## Finding a chosen degree of spin polarisation near the Fermi level among crystals of four elements

Using VASP with r2SCAN, the degree of spin polarisation near the Fermi level is calculated for one of 12 crystals of four elements after another, until one comes within 3.0 % of 26.7 %. Here are the candidates together with their mean nearest-neighbour distance, as found in earlier calculations.

| candidate | mean nearest-neighbour distance (Å) |
|---|---|
| NiCu2SnS4 (I-4) | 2.28 |
| CoCu2SnSe4 (I-42m) | 2.43 |
| Sr2RuSnO6 (Fm-3m) | 2.16 |
| Sr2TiRuO6 (I4/m) | 2.11 |
| La2AlRuO6 (I4/m) | 2.02 |
| Mn2AlGaIn2 (P4mm) | 2.68 |
| Mn2FePd4Pt (Pmm2) | 2.66 |
| Mn2AlGaSn2 (P4mm) | 2.69 |
| HfNbV2N4 (P4/mmm) | 2.16 |
| TiAl3Co3Mo (R-3m) | 2.61 |
| FeRuBi2O6 (R3) | 2.08 |
| In2CuGeO6 (P-6m2) | 1.95 |

As a guide, earlier results show that crystals of four elements with a larger mean nearest-neighbour distance mostly have a lower degree of spin polarisation near the Fermi level.

The first candidate is NiCu2SnS4, and its degree of spin polarisation near the Fermi level comes out as 67.8 %. That is above the target. Next comes TiAl3Co3Mo, with a larger mean nearest-neighbour distance of 2.61 Å, and it gives 25.8 %. This is the crystal that was being looked for, so the search ends here.